### Determination of the share of P replaced by As at which InP (zinc blende) attains a specified volume per atom

At which share of P replaced by As does the volume per atom of InP (zinc blende) come to 28.239 Å³, to within 0.100 Å³? This is answered here by r2SCAN calculations using VASP 6.6.1. Calculations are available only at the settings 0, 25, 50, 75 and 100 %.

The search is begun at 25 %, where 26.396 Å³ is found. As the result is too low and a single run does not indicate the direction, a second calculation is performed at 50 %, yielding 27.070 Å³. The last two runs, joined by a straight line, put the target at roughly 93 %. The run is made at 100 %, the nearest available setting, and gives 28.498 Å³. As the target is enclosed by the runs at 50 % and 100 %, the intermediate setting 75 % is chosen. It gives 27.771 Å³. Although the target of 28.239 Å³ lies between the results for the adjacent settings 75 % and 100 %, both results are outside the tolerance, and the search is closed without a match. The closest value, 28.498 Å³, is obtained at 100 %. Interpolating linearly between the two results gives about 91 % for the target.

A complete record of the runs, arranged in the order of execution, is given in the table below.

```
share replaced (%),volume per atom (Å³)
25,26.396
50,27.070
100,28.498
75,27.771
```